## Matching the density of GeS (R3m) to a goal through the biaxial strain in the (0001) plane

The question here is at which biaxial strain in the (0001) plane the density of GeS (R3m) reaches 4.616 g/cm³, within 0.008 g/cm³. We answer it with PBEsol calculations in VASP. The available settings are limited to -4.5, -3, -1.5 and 0 %.

Starting at -1.5 %, the result is 4.558 g/cm³. Our current value is too low, and stretching a crystal usually lowers its density. The search therefore moves to -3 %, which gives 4.612 g/cm³. The result falls within the tolerance, so the search is finished after two runs.